Using MACE 0.3.16 with MACE-MPA-0, candidates from 9 crystals that contain germanium are calculated one by one until the Debye temperature matches 348 K within 20 K. Below, the known mean atomic mass of each candidate is listed:

| candidate | structure | mean atomic mass (u) |
|---|---|---|
| HfCoSi2Ge2 | R3m | 73.14 |
| MgSc2GeO6 | P2_1/c | 28.28 |
| Si2GeSnO8 | P-1 | 31.29 |
| TiSi2Ge4SnO16 | Pmm2 | 32.05 |
| CoPtGe2 | Pmn2_1 | 99.82 |
| CoNi3Si3Ge | Pm | 48.99 |
| NiPdIr2SiGe3 | Pm | 99.44 |
| Si2GeSnO8 | P1 | 31.29 |
| ZrGeO3 | cubic perovskite | 42.37 |

In earlier results for crystals that contain germanium, crystals with a higher mean atomic mass mostly show a lower Debye temperature. That is the rule used here to select candidates.

The first candidate is ZrGeO3, with a Debye temperature of 394 K. Too high. A higher mean atomic mass is needed, so CoNi3Si3Ge (48.99 u) is next, giving 479 K. Moving to CoNi3Si3Ge took the value away from the target. Since mean atomic mass does not tell the whole story, the search continues. Since the result is too high, we pick a crystal with a higher mean atomic mass, namely HfCoSi2Ge2 (73.14 u), and get 357 K. This crystal matches the target of 348 K within the tolerance, so it is the one we were looking for.